# Screening crystals that contain germanium for a particular formation energy

Among 13 crystals that contain germanium, the search is for a crystal with a formation energy of 0.2954 eV/atom, allowing 0.0500 eV/atom. Each candidate's formation energy is computed in turn with PBEsol in the unnamed code. Previous calculations have established the volume per atom of all the candidates, which are summarised in the table below.

```json
[
  {"candidate": "Si2Ge3Pb", "structure": "Cm", "volume per atom (Å³)": 24.3},
  {"candidate": "AuGe4", "structure": "Ccce", "volume per atom (Å³)": 18.7},
  {"candidate": "SiGe4", "structure": "I-4m2", "volume per atom (Å³)": 22.2},
  {"candidate": "Si5Ge5SnC", "structure": "Pm", "volume per atom (Å³)": 20.2},
  {"candidate": "CdGeBiP", "structure": "R3m", "volume per atom (Å³)": 24.7},
  {"candidate": "Ga2GeTe4", "structure": "I-4m2", "volume per atom (Å³)": 26.5},
  {"candidate": "Zr2SiGe", "structure": "Pmn2_1", "volume per atom (Å³)": 17.8},
  {"candidate": "GePb4", "structure": "R-3m", "volume per atom (Å³)": 37.3},
  {"candidate": "WMo3Si4Ge4", "structure": "I4mm", "volume per atom (Å³)": 14.1},
  {"candidate": "Ti2TaSi4Ge2", "structure": "C222", "volume per atom (Å³)": 14.5},
  {"candidate": "Ge2Sn3C", "structure": "Cm", "volume per atom (Å³)": 23.9},
  {"candidate": "TiRu2Ge", "structure": "P4/mmm", "volume per atom (Å³)": 13.8},
  {"candidate": "Mg2GeSnO6", "structure": "C2/m", "volume per atom (Å³)": 10.1}
]
```

Earlier results for crystals that contain germanium show that those with a larger volume per atom mostly also have a higher formation energy, and this guides the choice among the candidates.

The first calculation, for Si5Ge5SnC, yields 0.2195 eV/atom. Since the value is too low, the next candidate should have a larger volume per atom. SiGe4, with 22.2 Å³, gives 0.0093 eV/atom. Contrary to expectation, SiGe4 lies further from the target. The volume per atom alone does not decide the outcome, and the search goes on. With the value below the target, Si2Ge3Pb is chosen for its larger volume per atom of 24.3 Å³. Its result is 0.1785 eV/atom. The target should lie near a volume per atom of 25.8 Å³, by a straight line through the last two results. Ga2GeTe4 has 26.5 Å³, the nearest value left. The calculation gives -0.0705 eV/atom. Despite its volume per atom, Ga2GeTe4 leaves the value further from the target than before. The guide is imperfect, and the search goes on from here. With the value below the target, GePb4 is chosen for its larger volume per atom of 37.3 Å³. Its result is 0.3241 eV/atom. This crystal fulfils the requirement, and no further candidates need to be examined.